Which of the crystals of space group P6_3 has the wanted band gap

Among 10 crystals of space group P6_3, one with a band gap of 2.19 eV is sought, within 0.10 eV. The band gap comes from PBEsol runs in VASP 6.6.1, one candidate after the other. The table lists the mean nearest-neighbour distance of each candidate, taken from earlier calculations.

```
candidate  mean nearest-neighbour distance (Å)
La3AgSiS7                                 2.42
GeSnO4                                    1.77
AgIO3                                     1.96
YH3O3                                     1.18
KGaSiO4                                   1.84
CsNaBeF4                                  1.86
NaIO3                                     1.92
SbI3                                      2.91
Ge3As4                                    2.48
GaI3O9                                    1.85
```

The choice is guided by earlier results for crystals of space group P6_3: where the mean nearest-neighbour distance is larger, the band gap is mostly smaller.

NaIO3 comes first. Its band gap is 3.71 eV. Too high. Next comes Ge3As4, with a larger mean nearest-neighbour distance of 2.48 Å. Result: 0.00 eV. The last two results, joined by a straight line, reach the target at a mean nearest-neighbour distance of about 2.15 Å. Of those left, AgIO3 (1.96 Å) is closest. It gives 2.01 eV. The search stops here. Judging by the results and the rule that guided the search, a crystal with 2.19 eV should have a mean nearest-neighbour distance from 1.92 Å to 1.96 Å. No candidate still untried has a mean nearest-neighbour distance in that window. The closest was AgIO3, with 2.01 eV.